# Maximum zone-centre phonon frequency without LO shift of Sc2InN3 (P-3m1) as a function of biaxial strain in the (0001) plane

The aim of this series of runs is to find the biaxial strain in the (0001) plane at which the maximum zone-centre phonon frequency without LO shift of Sc2InN3 (P-3m1) reaches 590.15 cm⁻¹, within 3.00 cm⁻¹. Each run is a PBE calculation in GPAW 26.7.0. Runs can be carried out at -2.4, -1.2, 0, +1.2 and +2.4 % and at no other settings.

Starting at 0 %, the value obtained is 604.64 cm⁻¹. This is too high, and a single run does not show which way to move, so a second run is made at -1.2 %, which gives 619.27 cm⁻¹. A straight line through the last two runs reaches the target at about +1.2 %. The nearest available setting is +1.2 %, and the run there gives 590.39 cm⁻¹. This is within the tolerance of the target, so the search ended here after three runs.

For reference, the following table gives each of these runs in the sequence in which they were performed.

\begin{tabular}{lr}
\hline
strain (\%) & max. phonon at Γ, no LO shift (cm⁻¹) \\
\hline
0 & 604.64 \\
-1.2 & 619.27 \\
1.2 & 590.39 \\
\hline
\end{tabular}